This record covers a search among 9 crystals of four elements for a minimum direct gap of 1.898 eV within 0.060 eV. The minimum direct gap of each candidate was calculated individually, using WC in GPAW. The geometries used were taken from prior relaxations with PBE.

For all candidates, the mean atomic mass was available beforehand, as listed below.

```
candidate,structure,mean atomic mass (u)
AlGaCu2O4,P-3m1,36.0
Ge2Bi2Te4S,Cm,122.9
In2GeSnO7,Cm,48.5
Ba2HfTiO6,P4/mmm,59.7
YGaInN3,Imm2,52.6
Ge3TeSeS,P3m1,76.1
Al2GaSbAs2,Cm,65.9
AlB4SbAs4,Cm,49.2
MgCd2Se2S,Imm2,73.2
```

The choice was guided by earlier results for crystals of four elements, among which a higher mean atomic mass mostly went with a smaller minimum direct gap.

Ge2Bi2Te4S was calculated first. Its minimum direct gap came out at 0.247 eV.

The value was below the target. YGaInN3 followed, with a lower mean atomic mass of 52.6 u, and yielded 0.513 eV.

To bring the value up, a lower mean atomic mass was needed. AlGaCu2O4, at 36.0 u, was calculated and returned 1.901 eV.

This crystal fulfilled the target, 1.898 eV, and the search ended after three runs.